The goal here is to find, among 15 crystals that contain oxygen, one with a formation energy of -1.89 eV/atom, within 0.06 eV/atom. Candidates were calculated one after another with PBEsol+D3(BJ) in GPAW 26.7.0.

Earlier calculations give the following values of mean nearest-neighbour distance for the candidates.

```
candidate  structure  mean nearest-neighbour distance (Å)
Li2MgGeO4       C2/m                                 1.96
SiO2           Fd-3m                                 1.62
AlGaO3           R3c                                 1.89
SrLiO2        P4/mmm                                 2.10
Na3LiO2        Pn-3m                                 2.29
Cu3IO          Pm-3m                                 2.23
Li2ZnGeO4       C2/m                                 1.97
AlInO3           R3c                                 1.93
SnO2           Fd-3m                                 1.91
Na3Li5O4       P-43m                                 2.11
KGaSO           Pmm2                                 2.17
CdSnO2          I4mm                                 2.15
KGaTeO          Pmm2                                 2.30
ZnSnO2          I4mm                                 2.08
Li2CdGeO4       C2/m                                 1.98
```

Among crystals that contain oxygen, a larger mean nearest-neighbour distance has mostly gone with a higher formation energy in earlier results, and the search uses this.

The search begins with Li2CdGeO4, which gives -1.77 eV/atom.

Too high, so we looked for a smaller mean nearest-neighbour distance. The choice is Li2MgGeO4, whose mean nearest-neighbour distance is 1.96 Å, and the result is -2.28 eV/atom.

Below the target, so the search turns to a larger mean nearest-neighbour distance. For Li2ZnGeO4, with a mean nearest-neighbour distance of 1.97 Å, the result is -1.91 eV/atom.

With -1.91 eV/atom, Li2ZnGeO4 lies within tolerance, so the search ends after three runs.